Task: find the biaxial strain in the (111) plane at which ReO3 (ReO3 type) has a mean nearest-neighbour distance of 1.8961 Å (tolerance 0.0008 Å). Calculations are run with SevenNet-0 in SevenNet 0.13.0. The available settings are limited to -3, -2, -1 and 0 %.

At -2 %, 1.8857 Å is obtained. Result so far: too low. It is known that stretching a crystal usually moves its atoms apart. Accordingly, 0 % was run next and gave 1.8964 Å. This is within the tolerance, and the search ends.